The formation energy of crystals of space group P4/nbm that contain oxygen: locating a chosen value

One at a time, 13 crystals of space group P4/nbm that contain oxygen are calculated with MACE-MPA-0 in MACE until one shows a formation energy of -3.4911 eV/atom, within 0.0900 eV/atom. Earlier calculations provide the mean nearest-neighbour distance for every candidate, as collected in the following table.

| candidate | mean nearest-neighbour distance (Å) |
|---|---|
| HfGeO4 | 1.87 |
| LaScAl2O6 | 1.97 |
| YNbO4 | 1.99 |
| ZrNbO4 | 2.03 |
| SiCO4 | 1.53 |
| GeCO4 | 1.54 |
| BaSrHf2O6 | 2.22 |
| SrCaRu2O6 | 2.09 |
| LaTiAl2O6 | 1.96 |
| ZrGeO4 | 1.88 |
| LaAl2BiO6 | 2.04 |
| LaLuAl2O6 | 1.99 |
| SnCO4 | 1.56 |

Among crystals of space group P4/nbm that contain oxygen, a larger mean nearest-neighbour distance has mostly gone with a lower formation energy in earlier results, and this guides the search. First comes SiCO4, with a formation energy of -1.1482 eV/atom. Next, because the value is too high, comes LaAl2BiO6, whose mean nearest-neighbour distance of 2.04 Å is larger. Its result is -2.8241 eV/atom. Too high a result calls for a larger mean nearest-neighbour distance, and BaSrHf2O6, with 2.22 Å, gives -3.5301 eV/atom. The crystal thus meets the target within the tolerance, and the search ended.